This section describes how I searched for the strain along [1-100] under uniaxial stress at which the volume per atom of GaIn3Te2Se2 (P3m1) equals 30.88 Å³ within 0.01 Å³, with calculations at the PBE+D3(BJ) level in GPAW 26.7.0. Only -0.5, 0, +0.5 and +1 % can be used as settings.

I started at 0 %, which gives 30.80 Å³. The value so far is too low. Since stretching a crystal usually gives it more volume, I moved to +1 %, which gave 30.96 Å³. Drawing a straight line through the two most recent results puts the target at roughly +0.50 %. The nearest setting I can use is +0.5 %. It gives 30.88 Å³. This is within the tolerance of the target, so I stopped the search here.